## Screening crystals that contain potassium for a target minimum direct gap

This search looked for a crystal among 10 crystals that contain potassium whose minimum direct gap was 3.8 eV to within 0.1 eV. Each candidate was calculated separately with RPBE in SIESTA 5.4.2. The following values of formation energy, one per candidate, came from earlier calculations.

| candidate | structure | formation energy (eV/atom) |
|---|---|---|
| KBiF4 | Cmmm | −2.63 |
| K2TaNbO6 | P4/mmm | −2.59 |
| KYHf2O6 | Amm2 | −3.12 |
| KNaTa2O6 | P4/mmm | −2.59 |
| KSbO2 | R-3m | −1.13 |
| KLaHf2O6 | Amm2 | −3.19 |
| KBiO2 | R-3m | −1.24 |
| KScO2 | R-3m | −2.71 |
| KHf2BiO6 | Amm2 | −2.57 |
| K2TaNbO6 | R3m | −2.53 |

For crystals that contain potassium, earlier results indicated that minimum direct gap mostly fell as formation energy rose, with a higher formation energy giving a smaller minimum direct gap. Candidates were chosen accordingly.

The search began with KNaTa2O6, whose minimum direct gap came out as 2.3 eV.

Being too low, the value called for a crystal with a lower formation energy. KLaHf2O6, at −3.19 eV/atom, was chosen and gave 3.8 eV.

Its result lay close enough to the target of 3.8 eV, so this was the crystal that was looked for.